### Dependence of the mean nearest-neighbour distance of Si2Ge2SnC (Imm2) on biaxial strain in the (010) plane

Calculations with PET-OMAD-S, performed in UPET, were used to establish at which biaxial strain in the (010) plane the mean nearest-neighbour distance of Si2Ge2SnC (Imm2) came to 2.093 Å within a tolerance of 0.002 Å. Runs were possible only at the following settings: -2.4, -1.2, 0, +1.2 and +2.4 %.

A first calculation was carried out at -1.2 % and gave 2.104 Å. The current value was too high, and because stretching a crystal usually moves its atoms apart, the search turned to the side this implied. At -2.4 % the result was 2.094 Å. As this was within the tolerance, the search stopped at that point.